Which of 9 crystals that contain silicon has an effective electron mass of 0.740 mₑ, within 0.020 mₑ? We calculate the effective electron mass for one candidate at a time with PBE in VASP 6.6.1.

Below is the band gap for each candidate. These values come from earlier calculations.

| candidate | structure | band gap (eV) |
|---|---|---|
| SnSiO4 | Imm2 | 2.6 |
| SiGe2SnS8 | C2 | 1.6 |
| Mg3Si2SnN6 | P31m | 0.4 |
| SiGe3O8 | Cmmm | 1.9 |
| SiC2 | Imm2 | 1.1 |
| Cd2SiSnO6 | R3 | 0.7 |
| SiGe3O8 | Immm | 1.9 |
| BaSi6N8 | Imm2 | 3.3 |
| Si3Ge | P-4m2 | 0.4 |

In earlier results for crystals that contain silicon, the band gap and the effective electron mass mostly rise together. A larger band gap points to a larger effective electron mass. This guides the search. First we calculate SiGe3O8 (Immm). The effective electron mass is 0.262 mₑ. Too low. We pick a candidate with a larger band gap, BaSi6N8 (3.3 eV). The result is 1.024 mₑ. Linear estimate: a band gap of about 2.8 eV. Nearest remaining candidate: SnSiO4 (2.6 eV). Result: 0.738 mₑ. This is the one that was looked for. The search stops after three runs.